Which of 11 crystals with the Heusler structure has an effective electron mass of 0.28 mₑ, within 0.01 mₑ? To answer this, I calculated the effective electron mass of one candidate after another with r2SCAN in GPAW. Earlier calculations provide the band gap for each candidate, as listed in the following table.

| candidate | band gap (eV) |
|---|---|
| Ba2AgSb | 0.4 |
| NaLi2Sb | 1.2 |
| CsNa2As | 1.2 |
| CsNa2P | 1.4 |
| Ca2AuN | 0.5 |
| NaLi2P | 1.9 |
| CsNa2Sb | 1.1 |
| KLi2Sb | 1.9 |
| CsNa2Bi | 0.7 |
| NaLi2Bi | 0.9 |
| NaLi2As | 1.6 |

I picked the next candidate using a trend seen in earlier results for crystals with the Heusler structure, where those with a larger band gap mostly also have a larger effective electron mass.

1. For the first candidate, KLi2Sb, the calculation gives 0.45 mₑ.
2. Because this is too high, I picked NaLi2Sb next, with a smaller band gap (1.2 eV). The calculation yields 0.28 mₑ.

This crystal is therefore the one I was looking for.